Which of the crystals that contain cadmium has the required effective electron mass?

We are given 14 crystals that contain cadmium and wish to find one whose effective electron mass lies within 0.010 mₑ of 0.299 mₑ. The effective electron mass is computed for a single candidate at a time, with optB88-vdW in CP2K.

The following table lists the band gap of the candidates, as found in earlier calculations.

| candidate | structure | band gap (eV) |
|---|---|---|
| Cd3BrCl3F2 | Fmm2 | 2.3 |
| CdGe2Br6 | P-3m1 | 2.2 |
| Sc2CdS4 | spinel | 1.0 |
| CdSnO2 | P4/nmm | 1.0 |
| Cd3Br2Cl2F2 | Fmmm | 2.0 |
| ZnCd3SeS3 | Cm | 0.8 |
| Na2Cd3Se4 | P-43m | 0.8 |
| Zn3Cd3Se5S | P3m1 | 0.6 |
| Cd3Br3ClF2 | Fmm2 | 2.0 |
| In2CdS4 | spinel | 0.9 |
| Zn3CdSeS3 | Cm | 1.3 |
| Ca2CdSnCl8 | P4mm | 1.8 |
| CsLuCdSe3 | Cmcm | 2.0 |
| Ga2CdS4 | spinel | 1.0 |

Among crystals that contain cadmium, a larger band gap has mostly gone with a larger effective electron mass in earlier results, and this guides which candidate to try.

We begin with Zn3CdSeS3, and its effective electron mass is found to be 0.127 mₑ.

Since the value is too low, we choose Cd3Br2Cl2F2, with a larger band gap of 2.0 eV, and obtain 0.299 mₑ.

This is the crystal we were looking for, so the search ends here.